Which of 12 crystals of space group Pm has a band gap of 3.988 eV, to within 0.070 eV? We calculate the band gap for one candidate at a time, using HSE06@PBE in GPAW. We start from structures that had already been relaxed with r2SCAN. The table below gives the mean atomic mass of each candidate, which is known in advance.

| candidate | mean atomic mass (u) |
|---|---|
| Zn2Pb2Se3S | 102 |
| Al3Ga2InAs6 | 65 |
| MgCdPb2O4 | 77 |
| In4AsP3 | 78 |
| Al6Sb5P | 67 |
| Zr2As3PS12 | 46 |
| Mg3CdSe2S2 | 51 |
| Zn3CdO4 | 47 |
| Al3Ga2InSb6 | 89 |
| Al3Ga2InP6 | 43 |
| Si3Ge2SnN8 | 33 |
| Al4Ga2As3P3 | 47 |

For crystals of space group Pm, earlier results indicate that mean atomic mass and band gap mostly run against each other. A higher mean atomic mass tends to mean a smaller value of band gap, and we let this steer the search. First we calculate Zr2As3PS12 and obtain a band gap of 2.168 eV. This is too low, so we turn to a crystal with a lower mean atomic mass: Si3Ge2SnN8, whose mean atomic mass is 33 u. It gives 4.027 eV. We have therefore found the crystal we were looking for, after two runs in total.